One by one, 10 crystals that contain germanium can be calculated with HSE12s in the unnamed plane-wave code. The question is which of them has a maximum zone-centre phonon frequency without LO shift of 224.3 cm⁻¹, within 3.0 cm⁻¹.

The table shows the mean nearest-neighbour distance for every candidate, taken from earlier calculations.

```
candidate          mean nearest-neighbour distance (Å)
NiGe (Pnma)                                     2.3191
HfTaGe (I4/mmm)                                 2.7579
TaRuGe (P-6m2)                                  2.5831
NbRuGe (P-6m2)                                  2.5827
Cu7Ge (Fm-3m)                                   2.6000
BaGe2 (CdI2 type)                               2.8433
TaNbGe (I4/mmm)                                 2.6569
GeO2 (rutile)                                   1.8612
RuMoGe (P-6m2)                                  2.5422
VRuGe (P-6m2)                                   2.5087
```

Among crystals that contain germanium, a larger mean nearest-neighbour distance has mostly gone with a lower maximum zone-centre phonon frequency without LO shift in earlier results, and the search uses this to pick candidates. First up is VRuGe, which gives 299.9 cm⁻¹. The result is too high. Aiming lower, we pick a candidate with a larger mean nearest-neighbour distance, namely Cu7Ge with 2.6000 Å, and obtain 225.7 cm⁻¹. The value lies within the tolerance, which makes this crystal the answer to the search.